Finding the biaxial strain in the (100) plane that gives Sr3Ni2O5 (Immm) a target strain normal to the plane

This search asks at which biaxial strain in the (100) plane the strain normal to the plane of Sr3Ni2O5 (Immm) reaches 1.22 %, within 0.20 %. PET-OMat-S calculations in UPET answer it. For this question, the data set offers runs at -2.4, -1.2, +1.2 and +2.4 % and nowhere else.

We start at -1.2 % and obtain 0.74 %. The value so far is too low. Since a crystal that is stretched in a plane usually gets thinner across it, the search moves to -2.4 %, which gives 1.50 %. No setting meets the target. The results at -2.4 % and -1.2 %, two neighbouring settings, bracket 1.22 %, but neither lies within the tolerance. The closest is -2.4 %, with 1.50 %, and a straight line between the two results reaches the target at about -2.0 %.